### Which of the crystals of three elements has the formation energy I was after

I searched 12 crystals of three elements for a formation energy of -1.71 eV/atom, with a tolerance of 0.10 eV/atom, calculating one candidate at a time with PBEsol in Quantum ESPRESSO. The table below lists the mean nearest-neighbour distance of every candidate, as known from earlier calculations.

| candidate | mean nearest-neighbour distance (Å) |
|---|---|
| In3Ag5O4 (C2/m) | 2.131 |
| Ba4ZrO6 (R-3c) | 2.358 |
| PdPtSi (Amm2) | 2.435 |
| Zr2CuSe4 (spinel) | 2.443 |
| NaTa2O6 (Fd-3m) | 2.110 |
| LiAlC (half-Heusler) | 2.117 |
| HfZnO3 (R-3c) | 1.949 |
| CoAg2Sn (Heusler) | 2.776 |
| BaCrO3 (cubic perovskite) | 2.105 |
| CdGeAs2 (I-42d) | 2.490 |
| Na2MoO4 (spinel) | 1.951 |
| Ti3Nb2N5 (I4/mmm) | 2.102 |

Earlier results for crystals of three elements suggest that the formation energy is mostly higher when the mean nearest-neighbour distance is larger. That guided my choice.

I started with LiAlC, which gives -0.14 eV/atom.

With the value too high, the next candidate is HfZnO3, with a smaller mean nearest-neighbour distance (1.949 Å). It yields -2.70 eV/atom.

Fitting a straight line to the last two results, the target should be at a mean nearest-neighbour distance of roughly 2.014 Å. The closest remaining candidate is Na2MoO4 (1.951 Å), which gives -2.10 eV/atom.

To bring the value up, Ti3Nb2N5 is chosen for its larger mean nearest-neighbour distance (2.102 Å). Result: -1.66 eV/atom.

That matches -1.71 eV/atom, so this is the crystal I was after, found in four runs.